I looked for the thickness of a film with (001) faces at which ScN (rock salt) has a band gap of 0.527 eV, allowing 0.010 eV either way, and used r2SCAN+D3(BJ)-ATM in the unnamed code for every run. The settings are limited to 6.8, 11.3, 15.8 and 20.3 Å, so any run has to use one of them.

I began with a run at 15.8 Å and got 0.313 eV. The value is too low, and one run alone does not show the direction. A second run at 20.3 Å gave 0.289 eV.

Wrong direction. On the other side, at 11.3 Å, I got 0.371 eV. Closer, but not yet there. Going further, to 6.8 Å, gave 0.533 eV. Since this lies within the tolerance, no further runs were needed. The search took four runs in total.

I collect all the runs from this section in the following table, in the order in which they were made.

```
thickness (Å)  band gap (eV)
15.8                   0.313
20.3                   0.289
11.3                   0.371
6.8                    0.533
```